## Tuning the minimum direct gap of AlGa2BN4 (Cm) by pressure

Target: a minimum direct gap of 2.010 eV for AlGa2BN4 (Cm), within 0.007 eV. Calculations with vdW-DF-cx in SIESTA search over pressure. Structural relaxation used a different method, rVV10. Only the settings 0, 1.5, 3, 4.5 and 6 GPa are available for runs.

The search starts at 0 GPa and gets 2.041 eV. The first run used the extreme setting and gave a value that is too high, so only settings on one side remain. The next is 1.5 GPa, which gives 2.009 eV. This is within tolerance of the target, 2.010 eV, and the search ends after two runs.